# Control of band gap in RbBe2BO3F2 (R32) by strain along [0001] under uniaxial stress

We determine, with PBEsol calculations in Quantum ESPRESSO 7.5, the strain along [0001] under uniaxial stress that brings the band gap of RbBe2BO3F2 (R32) to 6.22 eV within 0.01 eV. The available settings are limited to -3, -2, -1 and 0 %.

The search begins at 0 %, with a result of 6.06 eV. The first run sat at the limit of the available settings and fell short of the target. The next run, with -1 %, gives 6.12 eV. A straight line through the two latest runs meets the target at roughly -2.7 %. The next run is therefore at -3 %, the nearest available setting, giving 6.22 eV. This meets the target of 6.22 eV within the tolerance, and no further runs are needed.

The table below lists all runs described above, in the order in which they were performed.

| strain (%) | band gap (eV) |
|---|---|
| 0 | 6.06 |
| -1 | 6.12 |
| -3 | 6.22 |